Among 9 crystals of space group R32, we look for an elastic constant C44 of 23.94 GPa within 3.00 GPa, calculating one candidate after another with SevenNet-l3i5 in SevenNet.

Earlier calculations give the volume per atom of each candidate:

| candidate | volume per atom (Å³) |
|---|---|
| LaGa3B4O12 | 10.25 |
| Sc3AlO6 | 11.12 |
| HgPbO3 | 15.28 |
| Nb3V3As2 | 15.43 |
| NaLiTa2O6 | 11.63 |
| Ta2NbN3 | 11.00 |
| AlInS3 | 20.19 |
| Ca6Ti2ZnCoO12 | 12.40 |
| CrWMoN3 | 9.71 |

For crystals of space group R32, earlier results link a larger volume per atom to a lower elastic constant C44 in most cases. Candidates are picked with this in mind.

The calculation for Sc3AlO6, the first candidate, yields an elastic constant C44 of 83.87 GPa. Since the value is above the target, we turn to HgPbO3, with a larger volume per atom of 15.28 Å³. It returns 21.38 GPa. This crystal falls within the tolerance and is therefore the match. The search took two runs.